We are looking among 11 crystals that contain tin for one with a band gap of 3.094 eV, give or take 0.100 eV. Candidates are calculated one by one with HSE06 in VASP 6.6.1. The geometries were taken as relaxed with rev-vdW-DF2, a different method from the one used for these results.

The table gives the mean atomic mass of each candidate, which is known in advance.

| candidate | mean atomic mass (u) |
|---|---|
| PtMoSnSe6 (R3) | 98.17 |
| Hf2PtSn2Se10 (P3m1) | 105.28 |
| ZrSn4Se2S8 (P3m1) | 65.37 |
| MnSnCl6 (R3) | 48.29 |
| TaSn2SbO6 (Amm2) | 63.61 |
| Sn5Se7S3 (P3m1) | 82.84 |
| Sn4AsClF4 (Cm) | 66.12 |
| GeSnS3 (P2_1/c) | 57.50 |
| Sn5Se6S4 (P-3m1) | 79.71 |
| ZrSn2Pb3O9 (P4mm) | 72.95 |
| ZnSnS2 (R-3m) | 62.05 |

Among crystals that contain tin, those with a higher mean atomic mass mostly have a smaller band gap, judging by earlier results. That shapes which candidate we try.

We start with Sn4AsClF4. Its band gap is 1.013 eV. The result is below target, so a lower mean atomic mass is called for. GeSnS3 has 57.50 u and comes out at 2.099 eV. The straight line through the two most recent results hits the target at about 49.60 u in mean atomic mass. Nearest remaining is MnSnCl6, at 48.29 u, giving 3.176 eV. So this is the one, and the search ends here.